For SiC (wurtzite), the ionisation energy depends on the thickness of a hydrogen-capped film with (10-10) faces. This search finds the thickness of a hydrogen-capped film with (10-10) faces that gives an ionisation energy of 4.967 eV, within 0.006 eV. The calculations are done with PBEsol in GPAW. Runs are possible only at the following settings: 5.3, 8, 10.7 and 13.3 Å.

The first run is at 5.3 Å. It gives 5.043 eV. An extreme setting was used first. Its result is too high. This leaves the settings on one side only. The workflow selects 8 Å from them and obtains 4.965 eV. With 4.965 eV, the run at 8 Å satisfies the target. No further runs are needed. The search used two runs.